Among 12 crystals that contain gold, a crystal is sought whose formation energy is -0.1905 eV/atom, to within 0.0400 eV/atom. For this purpose the formation energy is calculated candidate by candidate with PBEsol using Quantum ESPRESSO.

Values of the mean atomic mass, known beforehand for every candidate, are collected in the following table.

| candidate | structure | mean atomic mass (u) |
|---|---|---|
| Sc3Au2Pt | P-3m1 | 120.65 |
| AuPt | R-3m | 196.03 |
| K6InAuS4 | R-3 | 56.22 |
| Sc3Cu2AuSi3 | Amm2 | 60.35 |
| InAg2Au | P-6m2 | 131.88 |
| CuAuSn2 | Pnnm | 124.48 |
| In2AuSb3 | Imm2 | 131.98 |
| TiGaAu | half-Heusler | 104.85 |
| CuAu | P4/mmm | 130.26 |
| Rb6CuAuO2 | P-6m2 | 80.53 |
| CsLiAu2Cl6 | I-4m2 | 74.65 |
| TlAuO | Cmme | 139.12 |

Among crystals that contain gold, earlier results indicate that the formation energy is mostly higher where the mean atomic mass is higher. The candidates are selected with this in mind.

1. The calculation is first performed for K6InAuS4, yielding a formation energy of -0.8165 eV/atom.
2. This result is too low, so a crystal with a higher mean atomic mass is taken next: Sc3Au2Pt, with a mean atomic mass of 120.65 u. It gives -0.9476 eV/atom.
3. For Sc3Au2Pt, the result departs from the target instead of approaching it. The mean atomic mass therefore cannot be the sole guide, and the search goes on. To raise the result, a crystal with a higher mean atomic mass is required, and AuPt, with 196.03 u, is selected. It gives 0.0263 eV/atom.
4. A crystal with a lower mean atomic mass is needed because the last value is too high. The choice falls on TlAuO (mean atomic mass 139.12 u), which gives -0.2075 eV/atom.

The result lies within the tolerance of the target, so this is the crystal that was looked for, and the search is concluded after four runs.